### Setting the band gap of AlAs (zinc blende) through adjustment of the strain along [111] under uniaxial stress

The aim is to find the strain along [111] under uniaxial stress at which the band gap of AlAs (zinc blende) reaches 1.259 eV, to within 0.010 eV. This is answered with PBEsol calculations in VASP 6.6.1. The set of permitted settings is limited to -3, -2, -1 and 0 %, and any run must use one of these.

Run one is made at -2 % and gives 1.163 eV. The value is too low. With only one point there is no indication of direction, so a second run follows at -3 %, giving 1.061 eV. The last two points, joined by a straight line, meet the target at around -1.1 %. Taking the nearest available setting, -1 %, the result is 1.255 eV. This is within tolerance of the target, so the search ends here.

The following table sets out all of the runs above, in the order in which they were performed.

| strain (%) | band gap (eV) |
|---|---|
| -2 | 1.163 |
| -3 | 1.061 |
| -1 | 1.255 |